Which biaxial strain in the (001) plane gives WO3 (P2_1/c) the wanted band gap

At which biaxial strain in the (001) plane does the band gap of WO3 (P2_1/c) come to 2.93 eV, within 0.01 eV? This was answered with HSE06@PBE calculations in GPAW. Before these calculations, the structures were relaxed with PBEsol. Runs were possible only at -1, 0, +1 and +2 %.

At 0 %, the first run gave 2.96 eV.

Since the result was too high and the direction was not yet known, a run at -1 % was added. It returned 3.01 eV.

A straight line through the last two runs reached the target at about +0.6 %. The nearest available setting, +1 %, gave 2.93 eV.

That met the target of 2.93 eV within the tolerance, which closed the search.